## Exercise: tuning the maximum zone-centre phonon frequency without LO shift of SiO2 (P4_2/mnm) through the strain along [001] under uniaxial stress

Our target is a maximum zone-centre phonon frequency without LO shift of 929.35 cm⁻¹ for SiO2 (P4_2/mnm), with a tolerance of 0.40 cm⁻¹. The quantity to vary is the strain along [001] under uniaxial stress. Calculations are done with PBE+D4 in the unnamed code. Only the settings -1, 0, +1 and +2 % are available for the calculations.

Start with a run at 0 %. This gives 926.39 cm⁻¹.
We are below the target. To find the direction, we make a second run at +2 %. It yields 920.94 cm⁻¹.
The linear estimate is -1.1 %. Of the available settings, -1 % is nearest. It yields 929.31 cm⁻¹.
This is within the tolerance. The search ends here.